# Matching a wanted effective hole mass within crystals that contain lithium

This search looks among 12 crystals that contain lithium for one whose effective hole mass equals 0.412 mₑ, within 0.050 mₑ. Candidates are calculated one after the other with PBE+D3 in CP2K 2026.2.

The table below lists the band gap of each candidate, taken from earlier calculations.

| candidate | structure | band gap (eV) |
|---|---|---|
| LiGaSe2 | P-3m1 | 0.602 |
| Li2GaInO4 | P-3m1 | 2.036 |
| Li3Bi | Fm-3m | 0.326 |
| LiAgH2 | R-3m | 0.772 |
| Li2HgSiTe4 | I-42m | 0.832 |
| LiBrO3 | R3m | 3.207 |
| Na2Li2SeS3 | P3m1 | 0.827 |
| SrLiB3S6 | Cc | 2.875 |
| LiAs2HO6 | R32 | 0.445 |
| LiAgBrCl | P4/mmm | 1.044 |
| LiGaSeS | P2/m | 0.801 |
| LiSbSe2 | R-3m | 0.582 |

Among crystals that contain lithium, a larger band gap has mostly gone with a larger effective hole mass in earlier results. This trend guides the choice of candidates.

The search begins with Li3Bi, which gives 0.207 mₑ. The result is below the target. The search therefore moves to a crystal with a larger band gap, LiGaSe2 (0.602 eV), which gives 0.406 mₑ. That meets the target of 0.412 mₑ within the tolerance, and the search stops after two runs.